**Finding the pressure that gives CO2 (Cmce) a wanted lattice parameter c**

The aim is to find the pressure at which CO2 (Cmce) has a lattice parameter c of 6.1560 Å, to within 0.0400 Å. Runs are made with PET-OMat-S+D3(BJ) in UPET. Possible runs are restricted to the settings 0, 2, 4 and 8 GPa.

The first run, at 0 GPa, gives 6.7649 Å. So far the result is too high. From physics we know that pressure usually shortens the lattice parameters. Following that, the next run is at 2 GPa, which gives 6.4324 Å. The linear estimate from the last two runs is about 3.7 GPa. The nearest setting that can be used is 4 GPa. It gives 6.2685 Å. Not far enough yet. The next setting, 8 GPa, lies further in the same direction and gives 6.0820 Å. The search ends without a match. The target 6.1560 Å lies between the results for 4 GPa and 8 GPa, which are neighbouring settings, but neither result is within the tolerance. The closer one is 8 GPa, with 6.0820 Å. A straight line between the two results reaches the target at about 6.4 GPa.

All runs from this search are collected below in the order they were carried out.

```
pressure (GPa)   c (Å)
0               6.7649
2               6.4324
4               6.2685
8               6.0820
```